Among 10 crystals that contain cadmium, which one reaches a maximum zone-centre phonon frequency without LO shift of 136 cm⁻¹, within 10 cm⁻¹? We calculate the maximum zone-centre phonon frequency without LO shift with r2SCAN+rVV10 in VASP 6.6.1, candidate by candidate. Previous calculations already give one property for each candidate. That property is the volume per atom. The table shows it.

| candidate | volume per atom (Å³) |
|---|---|
| CdO (P4/nmm) | 13.3 |
| CdSe (rock salt) | 22.7 |
| MgCdHgTe3 (P3m1) | 34.4 |
| CdTe (zinc blende) | 34.7 |
| MgCdHgSe3 (P3m1) | 27.9 |
| CdSn3O4 (P4mm) | 17.2 |
| CdI2 (CdI2 type) | 36.0 |
| CdS (NiAs type) | 20.4 |
| CdPbO2 (P4mm) | 17.1 |
| MgCdHgS3 (P3m1) | 24.4 |

Earlier results on crystals that contain cadmium help here. Where the volume per atom is larger, the maximum zone-centre phonon frequency without LO shift is mostly lower. The next candidate is chosen on this basis.

The first candidate is CdSn3O4. Its maximum zone-centre phonon frequency without LO shift comes out as 546 cm⁻¹. The result is too high. CdI2 has a larger volume per atom, namely 36.0 Å³. It comes out at 135 cm⁻¹. This is the crystal we were looking for. Its result matches the target, 136 cm⁻¹.